### Finding the pressure at which La2LuAl3O9 (Cmmm) reaches a chosen lattice parameter b

Here I looked for the pressure that gives La2LuAl3O9 (Cmmm) a lattice parameter b of 15.896 Å, allowing a deviation of 0.010 Å. All runs used PBE in SIESTA. Since the calculations can only be done at 0, 2.5, 5 and 7.5 GPa, the question really comes down to which of these settings gets closest.

I started at 0 GPa, which gives 16.031 Å. The current result is too high, and pressure usually shortens the lattice parameters. Putting those two together, the next setting to try was 2.5 GPa. It gave 15.964 Å. A linear estimate from the last two runs suggests 5.0 GPa. I ran the nearest available setting, 5 GPa, and got 15.900 Å. This is close enough to the target of 15.896 Å, and the search ends after three runs.